At which biaxial strain in the (001) plane does MgZn2GaInO6 (Pm) attain a mean nearest-neighbour distance of 1.969 Å within 0.001 Å? I address this question with r2SCAN in VASP. Calculations were feasible at 0, +0.5, +1 and +1.5 % and at no other setting.

The initial run at 0 % gives a value of 1.966 Å. At this point my result was too low. It is known that stretching a crystal usually moves its atoms apart, so the next setting I chose was +0.5 %, and it yielded 1.969 Å. This matches the target of 1.969 Å within the tolerance, so I stopped the search after two runs.